Which of 8 crystals that contain magnesium has a formation energy of -0.5728 eV/atom, within 0.0300 eV/atom? Candidates are calculated one at a time with BLYP+D3(BJ) in SIESTA 5.4.2.

Each candidate is listed below with its known mean atomic mass.

```
candidate,mean atomic mass (u)
Mg3TeSeS (Imm2),52
Mg2ZnCdSe4 (P3m1),68
MgHg4S5 (I-4m2),99
Mg3Bi2 (P-3m1),98
Mg2ZnCdTe4 (P3m1),92
Mg3Sb2 (P-3m1),63
MgHg4Se5 (I-4m2),122
Mg2PI (R-3m),52
```

The choice was guided by earlier results for crystals that contain magnesium, in which a higher mean atomic mass mostly comes with a higher formation energy. Mg3Bi2 is calculated first. Its formation energy is -0.2715 eV/atom. The value exceeds the target. Next is Mg2ZnCdSe4, whose mean atomic mass is lower, at 68 u. The result is -0.9982 eV/atom. A straight line through the last two results puts the target at a mean atomic mass of about 86 u. Of the crystals left, Mg2ZnCdTe4 comes nearest, at 92 u, and gives -0.5912 eV/atom. With this result the search is complete: this crystal is the one required.